**Finding a wanted mean nearest-neighbour distance among crystals that contain gallium**

Among 11 crystals that contain gallium, I searched for one with a mean nearest-neighbour distance of 2.201 Å, within 0.020 Å. The calculations used r2SCAN in the unnamed code, one candidate per run. This table lists the known mean atomic mass of every candidate.

| candidate | mean atomic mass (u) |
|---|---|
| AlGa2Ag3Se6 (C2) | 80.32 |
| AlGa2SbAs2 (Imm2) | 73.01 |
| Ga4Ag3 (I4/mmm) | 86.07 |
| GaGeBiSe4 (I-4m2) | 95.32 |
| Al3GaIn2N6 (P3m1) | 38.70 |
| Sc3GaAs4 (P3m1) | 63.03 |
| Y3Sc4GaN8 (Pmmm) | 39.27 |
| GaCoCuRu (P4mm) | 73.32 |
| GaNiPdAs (Pmn2_1) | 77.44 |
| YGa2N3 (P-3m1) | 45.06 |
| Al4GaAs4P (R3m) | 50.83 |

For crystals that contain gallium, earlier results link the two properties. Those with a higher mean atomic mass mostly have a larger mean nearest-neighbour distance. I picked candidates on that basis.

The first candidate is AlGa2Ag3Se6. Its mean nearest-neighbour distance comes out as 2.479 Å.

Too high, so I picked Sc3GaAs4, whose mean atomic mass is lower at 63.03 u. Its result is 2.603 Å.

Sc3GaAs4 took the result further from the target. That shows the mean atomic mass is only a rough guide. Since the result is too high, we go to a lower mean atomic mass: Al3GaIn2N6, at 38.70 u, gives 1.931 Å.

A straight line through the last two points suggests a mean atomic mass of about 48.48 u. So I took Al4GaAs4P, at 50.83 u, the closest remaining match. That gives 2.430 Å.

The linear estimate from the last two results points to a mean atomic mass near 45.26 u. The closest remaining candidate is YGa2N3, with 45.06 u. Its result is 2.204 Å.

So this is the crystal that meets 2.201 Å.